Screening crystals that contain tellurium for a given volume per atom

This section looks for a volume per atom of 34.4 Å³, within 0.7 Å³, among 10 crystals that contain tellurium. We compute the volume per atom of each candidate separately, with MACE-MPA-0 in MACE. The table below gives the known mean atomic mass of each candidate.

```
candidate     structure  mean atomic mass (u)
SnPbTeSe            R3m                 133.1
WMoTeO9            Amm2                  45.9
GaInAg2TeSe3         P1                  95.6
Na2TeO3             P-3                  36.9
Mg3CdTe3Se         Pmm2                  80.9
Mg2ZnHgTe4          R3m                 103.1
ZnPb2Te3         I4/mmm                 143.8
Sr2CuTeO2        P4/mmm                  66.4
Mg3HgTe2S2         P3m1                  74.1
SnPbTe2          P4/mmm                 145.3
```

In earlier results for crystals that contain tellurium, the mean atomic mass and the volume per atom mostly rise together. A higher mean atomic mass thus points to a larger volume per atom. This guides the choice. The search begins with SnPbTeSe, which gives a volume per atom of 31.7 Å³. The value falls short of the target. A higher mean atomic mass is called for. SnPbTe2 has 145.3 u and gives 34.1 Å³. This is the crystal that was sought.